## Searching crystals that contain aluminium for a given Debye temperature

For 15 crystals that contain aluminium I look for a Debye temperature of 464 K, allowing 20 K. The Debye temperature is calculated in MACE with MACE-MPA-0, one candidate after another.

Known beforehand is the mean atomic mass of each candidate. It is listed here.

<table>
<tr><th>candidate</th><th>structure</th><th>mean atomic mass (u)</th></tr>
<tr><td>Al2CoCu</td><td>Heusler</td><td>44</td></tr>
<tr><td>Al5Ni</td><td>P4/mmm</td><td>32</td></tr>
<tr><td>Al5SbAs5P</td><td>Cm</td><td>55</td></tr>
<tr><td>AlB5As2P4</td><td>Cm</td><td>30</td></tr>
<tr><td>Al2Ga3InSb6</td><td>Cm</td><td>92</td></tr>
<tr><td>Ti2AlGa</td><td>Cmmm</td><td>48</td></tr>
<tr><td>NaLiAl2Se4</td><td>C222_1</td><td>50</td></tr>
<tr><td>NaAl2Ag3B2S8</td><td>C2</td><td>42</td></tr>
<tr><td>Al3GaP2N2</td><td>Pm</td><td>30</td></tr>
<tr><td>Al2GaSbP2</td><td>P3m1</td><td>51</td></tr>
<tr><td>LiAl3</td><td>I4/mmm</td><td>22</td></tr>
<tr><td>Al3GaPN3</td><td>P3m1</td><td>28</td></tr>
<tr><td>NbAlO4</td><td>P2_1/c</td><td>31</td></tr>
<tr><td>AlGa4Sb2As3</td><td>Cm</td><td>77</td></tr>
<tr><td>Al6WO12</td><td>R-3</td><td>28</td></tr>
</table>

For crystals that contain aluminium, earlier results show that a lower Debye temperature mostly comes with a higher mean atomic mass. This guides my choice among the candidates.

A first calculation, for Al2GaSbP2, gives a Debye temperature of 357 K.

The value falls short of the target. Next comes Al2CoCu, with a lower mean atomic mass of 44 u, and it gives 461 K.

With this result the crystal matches the target, and I stop.